This search finds the thickness of a film with (110) faces for which HgZnTe2 (I-42d) reaches an electron affinity of 3.905 eV, with a tolerance of 0.010 eV. Runs use PBEsol in the unnamed plane-wave code. Permitted settings for the runs are 6.7, 8.9, 11.1 and 13.4 Å. Intermediate values are not available.

A first calculation at 6.7 Å yields 3.838 eV. The opening run at the end of the available range fell short of the target. With one side excluded, 8.9 Å is tried next. It gives 3.909 eV. That meets the target within the tolerance. The search stops here after two runs.